### How the biaxial strain in the (0001) plane sets the volume per atom of GaInSb2 (P3m1)

The aim here is to find the biaxial strain in the (0001) plane at which GaInSb2 (P3m1) has a volume per atom of 32.468 Å³, to within 0.070 Å³, using PBEsol in VASP. The choice is restricted to the settings -1, 0, +1 and +2 %, since runs are possible at these values only.

At +1 %, the starting point, the result is 32.056 Å³.
So far the value is too low. Since stretching a crystal usually gives it more volume, the next run moves to the side that this points to, with +2 %, and gives 32.515 Å³.
This meets the tolerance, and the search ends here, having taken two runs in total.
If we interpolate between the runs, the point where the result equals 32.468 Å³ lies near +1.90 %.